Calculations with PBE in GPAW were used to find the biaxial strain in the (001) plane that brought the minimum direct gap of ZrO2 (P4_2/nmc) to 4.254 eV, within 0.030 eV. Before these runs, the structures had been relaxed using PBEsol. We could run the calculations at -2.4, -1.2, 0, +1.2 and +2.4 %, and at no other settings.

A first calculation at 0 % gave 4.159 eV. Too low. With only one point the direction was not known, so a second run followed at +1.2 %, giving 3.905 eV. Since the last step had gone the wrong way, a run on the other side, at -1.2 %, was made next. It gave 4.236 eV. The result lay within the tolerance, so the search stopped there.